Calculations with LDA in GPAW were used to determine the share of Ni replaced by Co at which Ni3PtGe4 (Pm) attains a density of states near the Fermi level of 0.337 states/eV per atom, within 0.008 states/eV per atom. Prior to these calculations, all structures were relaxed with r2SCAN. Within this study, runs can be made at 0, 33.3, 66.7 and 100 % and at no other setting.

Our initial setting of 33.3 % gives 0.359 states/eV per atom.

To establish a direction after this too-high value, we calculated at 100 %, obtaining 0.611 states/eV per atom.

The last step went the wrong way, so the next run was made on the other side, at 0 %. It gives 0.338 states/eV per atom.

The result agrees with the target of 0.337 states/eV per atom within the tolerance, so the search stopped here.